At what biaxial strain in the (110) plane is the density of AlAs (zinc blende) equal to 3.715 g/cm³, within 0.007 g/cm³? PBEsol calculations in Quantum ESPRESSO 7.5 give the answer. The search is limited to -0.75, 0, +0.75 and +1.5 %, as runs at other settings are not possible.

The first run, at -0.75 %, gives 3.732 g/cm³. The value so far is too high. Since stretching a crystal usually lowers its density, the next setting is +0.75 %. It gives 3.657 g/cm³. Since the target falls between -0.75 % and +0.75 %, a run at 0 % follows. It gives 3.695 g/cm³. No available setting reaches 3.715 g/cm³ within the tolerance. The results for -0.75 % and 0 %, which are neighbours, enclose it. Of these, -0.75 % is closer, giving 3.732 g/cm³. Drawing a straight line between them, the target is met near -0.41 %.